Finding the shear strain between [010] and [100] that sets the mean nearest-neighbour distance of Ag2PdSn (P2_1/m)

Question: at which shear strain between [010] and [100] does the mean nearest-neighbour distance of Ag2PdSn (P2_1/m) reach 2.7815 Å, within 0.0010 Å? We answer this with PET-OMAD-S calculations in UPET. Only the settings 0, +1.5, +3 and +4.5 % are available for runs.

Starting point: +4.5 %. This gives 2.7679 Å.

The opening run used one end of the settings. Its value is below what we want. Only the settings on one side can help now. With +3 %, the result is 2.7735 Å.

From a linear estimate, the target lies at about +0.9 %. We pick +1.5 %, the nearest available setting, and get 2.7786 Å.

A linear estimate from the last two points puts the target near +0.6 %. We run 0 %, the closest setting. It gives 2.7834 Å.

No setting reaches the target of 2.7815 Å. The results for 0 % and +1.5 % lie on either side of it. Neither is within the tolerance. The closest is 0 %, with 2.7834 Å. A straight line between the two results reaches the target at about +0.6 %.